A density of states near the Fermi level of 0.89 states/eV per atom, to within 0.02 states/eV per atom, is the aim of a search among 12 crystals of space group R-3m that contain germanium. Candidates are calculated one at a time with PBE in VASP.

The candidates are listed below together with their volume per atom, taken from earlier calculations.

```
candidate   volume per atom (Å³)
Ti2Ge                     18.297
Mn3Ni3Ge2                 11.834
Ca2Pd3Ge                  19.198
ZrTiGe2                   19.015
ZnGeTe2                   25.445
ZnGeS2                    18.414
Li4InAuGe2                16.261
Zn2AuPtGe2                18.721
HfTiGe2                   18.767
PtGe                      22.436
Mn2HgIr4Ge                15.025
HfVGe2                    17.927
```

The choice is guided by earlier results for crystals of space group R-3m that contain germanium, in which those with a larger volume per atom mostly have a lower density of states near the Fermi level.

As the first candidate, ZnGeS2 is calculated, and its density of states near the Fermi level comes out as 0.06 states/eV per atom. The result falls short of the target, and a candidate with a smaller volume per atom is therefore chosen, namely Mn3Ni3Ge2 (11.834 Å³). It yields 0.90 states/eV per atom. With this result, the search is concluded. This crystal meets the target.